# The density of SrZrN2 (R-3m) as a function of biaxial strain in the (0001) plane

We seek the biaxial strain in the (0001) plane that brings the density of SrZrN2 (R-3m) to 5.846 g/cm³. The tolerance is 0.010 g/cm³. Calculations use PBE in Quantum ESPRESSO. Calculations are available only at -2.4, -1.6, -0.8 and 0 %.

Run one uses −0.8 % and gives 5.920 g/cm³. The value so far is too high. Since stretching a crystal usually lowers its density, the next run uses 0 %. It gives 5.845 g/cm³. This is within the tolerance of the target, so the search stops. Interpolated, the setting for exactly 5.846 g/cm³ is about −0.011 %.